This section shows how to search a set of 12 crystals of four elements for a minimum direct gap of 3.689 eV, within 0.100 eV. The minimum direct gap of each candidate is calculated in turn with WC in FLEUR. These calculations start from crystal structures that had been relaxed with r2SCAN. The following table lists the known mean atomic mass of each crystal.

| candidate | structure | mean atomic mass (u) |
|---|---|---|
| ScAu2BiO4 | P-3m1 | 89.0 |
| LaScAl2O6 | P-3m1 | 33.4 |
| Ba2TiSnO6 | Fm-3m | 53.7 |
| ScZnGaO4 | R3m | 34.9 |
| LuAl2BiO6 | P4/mmm | 53.4 |
| YTaNi2Sn2 | R3m | 104.1 |
| SnPbSeS | R3m | 109.2 |
| Ca2MgWO6 | Fm-3m | 38.4 |
| ScAl2InN4 | P2/m | 33.7 |
| BaCaZr2O6 | Fm-3m | 45.6 |
| Sc2GaIn2N5 | R3m | 45.9 |
| Sc2AlInO6 | R3 | 32.8 |

Earlier results for crystals of four elements show that those with a higher mean atomic mass mostly have a smaller minimum direct gap. We use this trend to guide our choice.

A first calculation is made for Ba2TiSnO6. The result is 2.945 eV. We are below the target, so we look for a lower mean atomic mass. The choice falls on ScZnGaO4, with 34.9 u, which gives 2.375 eV. Against our expectation, ScZnGaO4 takes us further from the target. Evidently the mean atomic mass does not determine the result on its own. We are below the target, so we look for a lower mean atomic mass. The choice falls on Sc2AlInO6, with 32.8 u, which gives 3.920 eV. This is too high, so we next choose a crystal with a higher mean atomic mass: ScAl2InN4, whose mean atomic mass is 33.7 u. It gives 1.864 eV. The result falls short of the target. Following the rule of thumb, we move to a lower mean atomic mass and calculate LaScAl2O6, whose mean atomic mass is 33.4 u. The result is 3.746 eV. This crystal therefore meets the target of 3.689 eV, and the search is complete. It took five runs.